The aim of this search is to find the biaxial strain in the (010) plane at which the in-plane stress of Hf2Ti5NbSi8 (Pmm2) reaches -1.8 GPa, within 0.3 GPa. Each setting is checked by a calculation with PBEsol in the unnamed plane-wave code. Runs are possible only at the following settings: -2.4, -1.2, +1.2 and +2.4 %.

A first calculation at +2.4 % yields 3.6 GPa. The value obtained so far is too high. Because more stretching needs more tensile stress, the search moves to +1.2 %, which gives 1.9 GPa. The linear estimate from the last two runs is about -1.4 %. Taking the nearest available setting, -1.2 %, the calculation gives -1.8 GPa. Since the result falls inside the tolerance, the search is complete after three runs.

The following table gathers the runs from the preceding steps, kept in the order in which they were made.

| strain (%) | in-plane stress (GPa) |
|---|---|
| 2.4 | 3.6 |
| 1.2 | 1.9 |
| -1.2 | -1.8 |